## Choice of biaxial strain in the (001) plane for a target mean nearest-neighbour distance of BaSrRu2O6 (I-42m)

The mean nearest-neighbour distance of BaSrRu2O6 (I-42m) should reach 2.145 Å, within 0.001 Å. The biaxial strain in the (001) plane needed for this is found by PBE calculations in the unnamed plane-wave code. The available settings are limited to -2, -1, 0, +1 and +2 %.

A first run at 0 % gives 2.141 Å.

As the value is too low and stretching a crystal usually moves its atoms apart, the next run uses +2 %. The result is 2.149 Å.

The last two runs, joined by a straight line, point to about +1.0 %. The nearest setting, +1 %, gives 2.145 Å.

The result meets the target of 2.145 Å within tolerance, so the search stops here, after three runs.